Question: which pressure brings the mean nearest-neighbour distance of ZnCu2PbSe4 (I-4) to 2.39 Å, within 0.01 Å? We use HISS calculations in the unnamed plane-wave code to find out. Only the settings 0, 2, 4 and 6 GPa can be used for the runs.

At 0 GPa, the first run gives 2.46 Å. So far the result is too high. We use a known fact here: pressure usually brings the atoms closer together. This points to 2 GPa, which gives 2.44 Å.

A linear estimate from the last two runs gives about 7.0 GPa. The nearest setting available is 6 GPa. There we get 2.39 Å. The result is within the tolerance. The search is done.